Matching a required density of states near the Fermi level within a set of crystals that contain tungsten

Aim: among 10 crystals that contain tungsten, find one with a density of states near the Fermi level of 0.407 states/eV per atom (tolerance 0.020 states/eV per atom). Each candidate is calculated in turn with PBEsol, using Quantum ESPRESSO.

Volume per atom for each candidate, from earlier calculations:

\begin{tabular}{lrr}
\hline
candidate & structure & volume per atom (Å³) \\
\hline
WP2 & C2/m & 14.416 \\
NbW & Cmmm & 16.392 \\
WSO & Cmmm & 14.112 \\
KAgWCl6 & F-43m & 23.726 \\
WB & I4\_1/amd & 10.258 \\
WP & Pnma & 14.271 \\
Zr4WC5 & R-3m & 12.120 \\
HfWC & P3m1 & 13.787 \\
PtWMo2 & P4/mmm & 15.168 \\
VW3N4 & P-6m2 & 9.673 \\
\hline
\end{tabular}

In earlier results for crystals that contain tungsten, a higher density of states near the Fermi level was mostly found together with a larger volume per atom. This steers the choice.

First candidate: PtWMo2, density of states near the Fermi level 0.804 states/eV per atom. Going to a smaller volume per atom because the value is too high: VW3N4, volume per atom 9.673 Å³, result 0.421 states/eV per atom. Match found: this is the crystal that was looked for. Search closed.